I searched for the share of N replaced by C that gave BN (wurtzite) a maximum gap near the Fermi level of 4.63 eV within 0.04 eV, calculating each setting with WC in Quantum ESPRESSO. The crystal structures had been relaxed with PBEsol before these calculations. The calculations could only be run at 0, 4.17, 6.25 and 12.5 %.

Starting at 6.25 %, I got 4.51 eV. This was too low. With only one result I could not tell which way to move, so the second run was at 12.5 %, giving 3.94 eV. Drawing a straight line through the last two results put the target at roughly 4.9 %, so I ran the closest available setting, 4.17 %. It gave 4.60 eV. The result was within the tolerance, which ended the search after three runs.